Looking through crystals of space group C2/m for the right minimum direct gap

Among 11 crystals of space group C2/m, I'm looking for one whose minimum direct gap comes to 1.905 eV, within 0.100 eV. Method: PBE in SIESTA, one candidate per run. The geometries used here were relaxed with r2SCAN first.

Here is the known mean atomic mass for every candidate:

```
candidate,mean atomic mass (u)
Ge8Te3Se2S3,76.1
Al2O3,20.4
Mg4HfTiO8,32.3
Sc2AlIn2N5,41.7
ScAlCu2O4,32.9
HfTiO4,48.4
Pb6SeS5,123.5
Mg4ZrHfO8,35.4
Ba2TaBiO6,76.1
BiS2,91.0
ZrHfTi2O8,41.1
```

Earlier results for crystals of space group C2/m show that those with a higher mean atomic mass mostly have a smaller minimum direct gap. That guides which candidate to try.

1. Ge8Te3Se2S3 goes first and comes out at 0.187 eV.
2. Too low. Going to a lower mean atomic mass, I picked Sc2AlIn2N5 (41.7 u), which gives 1.641 eV.
3. A straight line through the last two results puts the target at a mean atomic mass of about 35.5 u. Among the remaining candidates, Mg4ZrHfO8 comes nearest, at 35.4 u. It gives 4.011 eV.
4. The last two results, joined by a straight line, point to a mean atomic mass of about 41.0 u. Among the candidates left, ZrHfTi2O8 is nearest, with 41.1 u, and gives 2.119 eV.

Nothing found after four runs. The goal was 1.905 eV, and the results point to a mean atomic mass somewhere between 41.1 u and 41.7 u. No candidate left to try sits in that range. The nearest value came from ZrHfTi2O8, with 2.119 eV.